I want to find which of 9 crystals with the fluorite structure has a mean nearest-neighbour distance of 2.93 Å, within 0.02 Å. I calculate the mean nearest-neighbour distance one candidate at a time with PBEsol in the unnamed code. For each candidate the table gives the known mean atomic mass.

```
candidate  mean atomic mass (u)
PbCl2                     92.70
LaH2                      46.98
PbF2                      81.73
PtSn2                    144.17
NiCu2                     61.93
AuSb2                    146.83
NiMo2                     83.53
CaO2                      24.03
NiSi2                     38.29
```

For crystals with the fluorite structure, earlier results suggest that the mean nearest-neighbour distance is mostly larger when the mean atomic mass is higher. I pick the next candidate with this in mind. Starting with NiCu2, I obtain a mean nearest-neighbour distance of 2.33 Å. Too low, so I move to a higher mean atomic mass and pick PtSn2 (144.17 u). The result is 2.80 Å. The value falls short, so the next candidate is AuSb2, with the higher mean atomic mass of 146.83 u. I get 2.93 Å. The result is close enough to 2.93 Å, which makes this the crystal I was after.